## Search over shear strain ε_xy for a target shortest interatomic distance in Sn (diamond)

This record follows a search for the shear strain ε_xy that brings the shortest interatomic distance of Sn (diamond) to 2.799 Å, within 0.001 Å. All runs used LDA in the unnamed plane-wave code. Results can be looked up for the settings 0, +0.57, +1.43 and +1.71 %, but not for any intermediate setting.

At 0 %, the first run gives 2.804 Å. The first run was made at an extreme setting, and the result was above the target. Only one side of the range is left to try. With +1.43 % the value is 2.796 Å.

The last two runs, joined by a straight line, point to about +0.89 %. The nearest available setting is +0.57 %. It gives 2.800 Å. The result lies within the tolerance, and no further runs are needed.